Which isotropic strain gives CdS (wurtzite) a band gap of 0.76 eV? We accept results within 0.03 eV. The calculations use the unnamed code with PBE. The available settings are -4.45, 0, +1.41 and +5.22 %. Runs at any other setting are not possible.

We start at +1.41 %. The result is 1.01 eV. We are above the target. To find the direction, we also run at +5.22 %. This gives 0.74 eV. This is close enough to 0.76 eV. The search ends after two runs. By interpolation, the setting for exactly 0.76 eV is about +4.94 %.